# Screening films that contain sulfur for a specified ionisation energy

Among 14 films that contain sulfur, one with an ionisation energy of 4.348 eV, within 0.070 eV, was to be found. Candidates were calculated one at a time with PBE in PySCF 2.15.1. Before these calculations, the structures were relaxed with PBEsol. The table below gives the band gap for each candidate, as obtained in earlier calculations.

| candidate | crystal structure | film | band gap (eV) |
|---|---|---|---|
| PbS(001) | rock salt | 8.8 Å | 0.88 |
| CdS(11-20) | wurtzite | 6.2 Å | 2.14 |
| Cd2TeS(11-20) | P3m1 | 6.5 Å | 1.86 |
| CdHgTeS(11-20) | – | 8 Å, Te at the surface | 1.59 |
| CdHgS2(11-20) | R3m | 8.3 Å | 1.21 |
| Pb2TeS(11-20) | R-3m | 4.4 Å | 1.47 |
| CdHg2Te2S(010) | – | 14 Å, S at the surface | 0.28 |
| Sn2TeS(11-20) | R-3m | 4.3 Å | 1.11 |
| Cd3Te2S(10-10) | – | 12 Å, S at the surface | 1.15 |
| SnPbTeS(11-20) | R3m | 8.6 Å | 0.82 |
| KLiZnS2(100) | I-4m2 | 5.9 Å | 1.38 |
| VGaS4(110) | Cmcm | 5.6 Å | 0.90 |
| ZnS(110) | zinc blende | 15.2 Å | 2.37 |
| CaS(001) | rock salt | 14.1 Å | 2.45 |

In the search, use was made of earlier results for films that contain sulfur, which show that a higher ionisation energy is mostly found together with a larger band gap.

For Cd3Te2S(10-10), the first candidate, the ionisation energy came out as 5.455 eV. The result exceeded the target, and SnPbTeS(11-20), whose band gap was 0.82 eV, was chosen for its smaller band gap. It gave 4.356 eV. With this value the target of 4.348 eV is reached within the tolerance, and this crystal was taken as the answer after two runs.